The aim is a mean nearest-neighbour distance of 2.52 Å for K2Na2I2O (I4/mmm), with a tolerance of 0.01 Å. The required pressure is located by a series of SevenNet-l3i5+D3(BJ) calculations in SevenNet 0.13.0. The settings considered here are restricted to 0, 1, 2 and 4 GPa.

The search is begun at 4 GPa, where 2.48 Å is found. It is known that pressure usually brings the atoms closer together. With the current value too low, the calculation was therefore repeated at 2 GPa, which yielded 2.52 Å. The search ends at 2 GPa, which gives 2.52 Å and satisfies the target, after two runs.